**Crystals of four elements with a chosen elastic constant C12**

The aim is to find, among 10 crystals of four elements, a crystal whose elastic constant C12 is 38 GPa, to within 3 GPa. Candidates are calculated one after the other using PBE in GPAW 26.7.0. From earlier calculations, the candidates have the following values of mean nearest-neighbour distance.

```
candidate           mean nearest-neighbour distance (Å)
RbKSn2O3 (R-3m)                                    2.36
Al2InAs2N (I-4m2)                                  2.28
CsLiBrCl (P4/nmm)                                  2.73
Rb2CaZnBr6 (Fm-3m)                                 2.92
TiTl2AgF6 (Fm-3m)                                  2.25
ZrHfPb2O6 (P4/mmm)                                 2.26
Mg2ZnCdO4 (P3m1)                                   2.01
GaB2SbAs2 (P3m1)                                   2.22
Si5GeSnC5 (R3)                                     1.96
K2Pb2SbP (P3m1)                                    3.06
```

Earlier results for crystals of four elements show that those with a larger mean nearest-neighbour distance mostly have a lower elastic constant C12, which helps guide the choice.

The first crystal calculated is ZrHfPb2O6. Its elastic constant C12 is 131 GPa. Too high. Moving to a larger mean nearest-neighbour distance, the next choice is K2Pb2SbP (3.06 Å), which yields 13 GPa. Drawing a straight line through the two latest results, the target should lie near a mean nearest-neighbour distance of 2.89 Å. The closest remaining candidate is Rb2CaZnBr6 (2.92 Å), which yields 16 GPa. Since the result is below the target, a crystal with a smaller mean nearest-neighbour distance comes next. RbKSn2O3, at 2.36 Å, gives 20 GPa. That is too low, so the next candidate has a smaller mean nearest-neighbour distance: Al2InAs2N, with 2.28 Å. It gives 62 GPa. After five runs, the search ends without a match. The results so far and the rule that guided the search point to a mean nearest-neighbour distance between 2.28 Å and 2.36 Å, but none of the untried candidates falls in that range. The closest result was that of RbKSn2O3, at 20 GPa.